Among 10 crystals of space group Cm that contain bromine, the task is to find one with a maximum zone-centre phonon frequency without LO shift of 291.78 cm⁻¹, within 10.00 cm⁻¹. The maximum zone-centre phonon frequency without LO shift is calculated with PET-OMAD-S in UPET 0.3.1, one candidate at a time. For each candidate, the mean atomic mass is already known and is given in the following table.

```
candidate	mean atomic mass (u)
Sr4IBr7	86.39
Na4Sb3Br3	69.70
In2IBr	109.11
Bi2Sb2P3Br3	99.41
Mg4IBr7	65.29
K4Sb3Br3	76.14
Ca2Si2As3Br3	60.08
Cs4Sb3Br3	113.66
Pb4IBr7	126.25
Li4Sb3Br3	63.28
```

The selection is guided by a trend seen in earlier results for crystals of space group Cm that contain bromine: a higher mean atomic mass mostly comes with a lower maximum zone-centre phonon frequency without LO shift. Starting with Li4Sb3Br3, the calculated maximum zone-centre phonon frequency without LO shift is 416.82 cm⁻¹. Since the value is too high, the next choice is Sr4IBr7, with a higher mean atomic mass of 86.39 u. The result is 153.79 cm⁻¹. A linear estimate from the last two results places the target near a mean atomic mass of 74.27 u. The closest remaining candidate is K4Sb3Br3 (76.14 u), which gives 200.63 cm⁻¹. This is too low, so the next candidate has a lower mean atomic mass: Mg4IBr7, whose mean atomic mass is 65.29 u. It gives 289.80 cm⁻¹. That value is close enough to 291.78 cm⁻¹, so this crystal is the one sought, found after four runs.